Goal for LiAl2Rh (Heusler): find the biaxial strain in the (001) plane that gives a volume per atom of 13.589 Å³, to within 0.010 Å³. Runs are done in VASP at the PBEsol level. Calculations are limited to -1, 0, +1 and +2 %.

Run 1, at +1 %, yields 13.478 Å³. Current value too low. As stretching a crystal usually gives it more volume, +2 % is the setting to try now. It gives 13.584 Å³. That is within the tolerance of the target, so the search stops here.